Candidates among crystals of 5 elements with a prescribed mean nearest-neighbour distance

A crystal with a mean nearest-neighbour distance of 2.557 Å, to within 0.030 Å, is to be found among 11 crystals of 5 elements. Each candidate is calculated in turn with PET-OMat-S in UPET 0.3.1.

For all candidates, the mean atomic mass is known beforehand. The values are listed below.

```
candidate,structure,mean atomic mass (u)
Ti3AlCoNiRh2,Amm2,61.75
SrMnFeSbO6,R3,41.62
Ni2PtRuSi2Ge2,Pm,76.87
Ba4ZrHfTi2O12,Amm2,55.34
Co4Ni2PtIrSi8,Cm,60.32
CoNiPdIrSi8,R3m,53.41
AlGa4InAs3P3,P1,61.53
KBe2BO3F2,R32,17.10
Cd2CuAg3Sn2Se8,C2,92.57
HfTiW2N4O4,Cm,59.51
CeYZn2Cu2P4,Pc,61.08
```

In the earlier results for crystals of 5 elements, the mean nearest-neighbour distance was mostly larger for crystals whose mean atomic mass is higher. This trend guided the order in which candidates were examined.

The search begins with Ba4ZrHfTi2O12, which gives 2.158 Å. Since the value is too low, a candidate with a higher mean atomic mass is chosen. Cd2CuAg3Sn2Se8 (92.57 u) gives 2.571 Å. The target 2.557 Å is thereby met, so this crystal was taken as the one looked for.